# Selecting among crystals that contain strontium by formation energy

Which of the 12 crystals that contain strontium has a formation energy of -2.75 eV/atom? A result within 0.10 eV/atom is accepted, and the formation energy is obtained for each candidate separately from SevenNet-0 calculations in SevenNet. The mean nearest-neighbour distance of each candidate is known from earlier calculations and is listed in the table below.

\begin{tabular}{lr}
\hline
candidate & mean nearest-neighbour distance (Å) \\
\hline
SrMnAuAs2 (I-4m2) & 2.78 \\
KSrFe4As4 (C2/m) & 2.52 \\
Sr2TaBiO6 (P4/mmm) & 2.24 \\
Sr4TiSnO8 (C2/m) & 2.13 \\
SrNbAl2O6 (R32) & 1.97 \\
Sr2ZrTaO6 (P4/mmm) & 2.22 \\
Ba2SrSn3O9 (Cmmm) & 2.25 \\
Sr3Ta2O8 (R-3m) & 2.01 \\
SrTiCuO4 (I4mm) & 2.02 \\
SrEuNF (R3m) & 2.56 \\
Sr3Sc2TiO9 (P-3m1) & 2.17 \\
SrCaNF (R3m) & 2.53 \\
\hline
\end{tabular}

For crystals that contain strontium, earlier results indicate that the formation energy is mostly higher where the mean nearest-neighbour distance is larger. This trend is used in choosing the next candidate. SrMnAuAs2 is calculated first. The result is -0.53 eV/atom. Since the result exceeds the target, the next candidate should have a smaller mean nearest-neighbour distance. Sr4TiSnO8 is chosen (2.13 Å), and -2.76 eV/atom is obtained. This crystal meets the target within the tolerance, and no further candidates are examined after two runs.